### Matching a prescribed shear modulus within a set of crystals of space group P-4m2 that contain palladium

The aim is a shear modulus of 80.08 GPa (within 2.00 GPa) among 15 crystals of space group P-4m2 that contain palladium. MACE-MPA-0 calculations in MACE treat one candidate at a time.

Previously calculated values of the formation energy for all candidates are collected in the table that follows.

```json
[
  {"candidate": "Mn2Co3Pd3", "formation energy (eV/atom)": -0.039},
  {"candidate": "LiMg2In2Pd3", "formation energy (eV/atom)": -0.596},
  {"candidate": "NiPd2MoGe2", "formation energy (eV/atom)": -0.228},
  {"candidate": "Ti2MnAl2FePd2", "formation energy (eV/atom)": -0.514},
  {"candidate": "Mn2Ni3Pd3", "formation energy (eV/atom)": -0.140},
  {"candidate": "NiPd2PtGe2", "formation energy (eV/atom)": -0.460},
  {"candidate": "Sc2Al3Pd3", "formation energy (eV/atom)": -0.716},
  {"candidate": "FeCo2Ni4Pd", "formation energy (eV/atom)": 0.004},
  {"candidate": "Fe3Co2Pd7", "formation energy (eV/atom)": -0.050},
  {"candidate": "NiPd2RuGe2", "formation energy (eV/atom)": -0.339},
  {"candidate": "FePd3Pt4", "formation energy (eV/atom)": -0.107},
  {"candidate": "Mg3Cu8Pd", "formation energy (eV/atom)": -0.167},
  {"candidate": "NiPdPt2Si2", "formation energy (eV/atom)": -0.637},
  {"candidate": "Mg2Co3Pd3C2", "formation energy (eV/atom)": -0.059},
  {"candidate": "Co3Pd3PtW", "formation energy (eV/atom)": 0.012}
]
```

The choice of candidates relies on a trend from earlier results for crystals of space group P-4m2 that contain palladium: a higher formation energy mostly goes with a higher shear modulus. First in line is FeCo2Ni4Pd, with a shear modulus of 95.41 GPa. A lower formation energy is needed, and Mg3Cu8Pd (−0.167 eV/atom) is calculated next, returning 44.30 GPa. From a straight line through the two latest points, the target lies near a formation energy of −0.047 eV/atom. We calculate Fe3Co2Pd7, at −0.050 eV/atom, and obtain 79.44 GPa. This identifies the crystal sought, which concludes the search.